### Searching among crystals that contain calcium for a given band gap

The search concerns 14 crystals that contain calcium. The aim is to find one with a band gap of 2.7 eV ± 0.1 eV, calculating the candidates one at a time with LDA (VWN) in FLEUR. The structures used here are those obtained by relaxation with PBE. Listed below is the mean atomic mass, already available, for each candidate.

| candidate | structure | mean atomic mass (u) |
|---|---|---|
| Ca2ZrTiO6 | P4/mmm | 32 |
| CaIrS2O | Cmcm | 62 |
| Ca4SnPbO8 | P2/m | 44 |
| CaH2 | Pnma | 14 |
| Ca3BiN | Pm-3m | 69 |
| CaMgO2 | P4/mmm | 24 |
| CaLiVF6 | P-31c | 24 |
| CaLiY6 | P-6m2 | 73 |
| CaSe | rock salt | 60 |
| Ca2CdSnS4 | P4/mmm | 55 |
| Ca3SbN | Pm-3m | 51 |
| Ca2PbO4 | Pbam | 50 |
| CaTiO3 | cubic perovskite | 27 |
| CaTi2SnO6 | P4/mmm | 35 |

For crystals that contain calcium, earlier results indicate that the band gap is mostly smaller where the mean atomic mass is higher. This serves as a guide.

1. For the first candidate, CaLiVF6, the calculated band gap is 0.0 eV.
2. The result falls short of the target. The next candidate should have a lower mean atomic mass, and CaH2, at 14 u, is chosen. It yields 2.7 eV.

This crystal is the one sought, and the search ends.